This memo describes a search for the biaxial strain in the (001) plane at which Pb4SeS3 (Cmmm) has a maximum zone-centre phonon frequency without LO shift of 211.04 cm⁻¹, within 0.70 cm⁻¹. Each run is a calculation with PET-OMat-S in UPET 0.3.1. Calculations can be run only at the following settings: -3, -1.5, 0, +1.5 and +3 %.

The first run, at −3 %, gives 225.63 cm⁻¹. The starting setting sat at the edge of what is available, and the value it produced is too high. That leaves only settings on one side. Running −1.5 % next gives 211.11 cm⁻¹. That result is close enough to 211.04 cm⁻¹, and the search stops.